Search of crystals that contain lithium for a wanted formation energy

To find a crystal among 11 crystals that contain lithium with a formation energy of -1.5854 eV/atom (within 0.0800 eV/atom), I calculated candidates one at a time using SCAN in VASP.

For each candidate, the mean nearest-neighbour distance is available from earlier calculations:

\begin{tabular}{lrr}
\hline
candidate & structure & mean nearest-neighbour distance (Å) \\
\hline
Li2MgPb & Heusler & 2.92 \\
LiI & wurtzite & 2.77 \\
Li2PbO2 & C2/c & 1.91 \\
Li3La & P4/mmm & 3.21 \\
LiI & CsCl type & 3.36 \\
CsLiSe & P4/nmm & 2.99 \\
LiY3Te2S3 & P-62m & 2.55 \\
LiAl2Rh & Heusler & 2.58 \\
LiVO3 & R-3 & 1.80 \\
LiTaNbHO6 & R3 & 1.75 \\
Li2LaIn & Heusler & 3.07 \\
\hline
\end{tabular}

The choice is guided by a trend seen in earlier results for crystals that contain lithium: a larger mean nearest-neighbour distance mostly goes with a higher formation energy.

The first candidate is LiI (CsCl type), and its formation energy comes out as -1.1802 eV/atom.

That is too high, so a crystal with a smaller mean nearest-neighbour distance comes next: Li2LaIn, whose mean nearest-neighbour distance is 3.07 Å. It gives -0.4387 eV/atom.

Here Li2LaIn breaks the rule of thumb, moving away from the target, so more than mean nearest-neighbour distance matters. To bring the value down, LiY3Te2S3 is next, as its mean nearest-neighbour distance is smaller (2.55 Å). The result is -1.5492 eV/atom.

Close enough: this is the crystal that was wanted.